### Dependence of the density of LaMn2Ge2 (I4/mmm) on biaxial strain in the (001) plane

The question addressed was at what biaxial strain in the (001) plane the density of LaMn2Ge2 (I4/mmm) would be 7.240 g/cm³, with a tolerance of 0.010 g/cm³. It was answered by a series of PBE calculations in GPAW 26.7.0. Only the settings -4.5, -3, -1.5 and 0 % were accessible to the calculations.

The first run, at 0 %, gave 7.150 g/cm³. The current value was too low, and because stretching a crystal usually lowers its density, the search turned to the side this implied. At -3 % the result was 7.322 g/cm³. A straight line through the last two results reached the target at about -1.6 %. The nearest available setting was -1.5 %, which gave 7.244 g/cm³. As this was within the tolerance, the search stopped at that point.